### Finding the pressure that gives Al2Ga6Te3Se3S2 (Pm) a chosen lattice parameter b

This section follows a search for the pressure at which the lattice parameter b of Al2Ga6Te3Se3S2 (Pm) equals 3.73 Å within 0.01 Å, using r2SCAN+D3(BJ) in VASP. Runs exist for 0, 1.5, 3, 4.5 and 6 GPa and for no other settings, so the question has to be answered on this grid.

At 4.5 GPa, the starting point, the result is 3.75 Å.

As pressure usually shortens the lattice parameters, and the present value is too high, the search moves towards 6 GPa. With this setting we obtain 3.73 Å.

With this value inside the tolerance, the search is complete after two runs.